Search among crystals that contain sodium for a target static permittivity

The question for this part of the work was which of 11 crystals that contain sodium reaches a static permittivity of 8.65, within 0.60. We answered it with PBEsol calculations in VASP 6.6.1, one candidate after another. Earlier calculations have already given the band gap for every candidate, and these values are collected in the following table.

| candidate | band gap (eV) |
|---|---|
| Na2PtH6 (Fm-3m) | 3.35 |
| Na2SnAs2S6 (P-3) | 0.88 |
| NaBH4 (F-43m) | 6.25 |
| Na4Mg2SeS3 (Fmm2) | 2.56 |
| NaSrLiGeS4 (I-4) | 2.36 |
| NaLiC2 (Imm2) | 3.33 |
| NaLi2P (Heusler) | 1.35 |
| NaLi2Rh3O6 (C2/m) | 1.26 |
| KNa2AgO2 (I4mm) | 1.78 |
| Na2HCl (R-3m) | 3.88 |
| KNaZrN2 (P-4m2) | 1.46 |

Since earlier work on crystals that contain sodium found that a larger band gap usually accompanies a lower static permittivity, the candidates were chosen with this in mind.

For NaLiC2, the first candidate, the static permittivity turned out to be 7.26. This is too low, so we turned next to a crystal with a smaller band gap, namely Na4Mg2SeS3, whose band gap is 2.56 eV. It gave 6.82. With Na4Mg2SeS3, the result moved away from the target instead of toward it, a reminder that the band gap does not decide everything. The search continued. As that fell short of the target, KNa2AgO2 followed, a crystal with a smaller band gap (1.78 eV), and it gave 8.93. That matches the target of 8.65, and the search was complete.